We look for the pressure that gives CsCl (CsCl type) a mean nearest-neighbour distance of 3.443 Å, to within 0.010 Å, using PET-OMAD-S in UPET. We can run the calculations only at 0, 1.5, 3, 4.5 and 6 GPa.

First run at 3 GPa: 3.380 Å. We know that pressure usually brings the atoms closer together. With the value too low, the next setting is 0 GPa, and it returns 3.519 Å.

We fit a straight line to the last two runs, which hits the target near 1.6 GPa. The run at 1.5 GPa, closest to that, gives 3.438 Å. The value is close enough to 3.443 Å, so the search closes after three runs.